## Selecting one of the crystals that contain tantalum by its formation energy

Which of 9 crystals that contain tantalum reaches a formation energy of −0.7505 eV/atom, within 0.0400 eV/atom? To answer this, I computed the formation energy of one candidate at a time with PET-OMat-S in UPET 0.3.1.

From earlier calculations, I compiled the mean nearest-neighbour distance of all candidates, as listed below.

| candidate | mean nearest-neighbour distance (Å) |
|---|---|
| TaAl2Rh (P4/mmm) | 2.7822 |
| Ca2LaTaN4 (I-4m2) | 2.2695 |
| TiTaNbN3 (Imm2) | 2.1454 |
| TaW2Mo (Cmm2) | 2.7443 |
| TaW2Si3Ge3 (I4mm) | 2.6684 |
| Ta5VC3N3 (Imm2) | 2.0732 |
| Ta2NbCrP4 (Pmm2) | 2.4595 |
| Ta2GaMo (Heusler) | 2.7957 |
| TaWN2 (Imm2) | 2.2075 |

Earlier results for crystals that contain tantalum show that those with a larger mean nearest-neighbour distance mostly have a higher formation energy. I used this trend to guide the choice of candidates.

I started the search with TiTaNbN3, whose formation energy came out as −1.2369 eV/atom. With the result too low, I selected Ta2NbCrP4, which has a larger mean nearest-neighbour distance of 2.4595 Å. It yielded −0.7630 eV/atom. This matches the target of −0.7505 eV/atom within the tolerance, so the search ended here after two runs.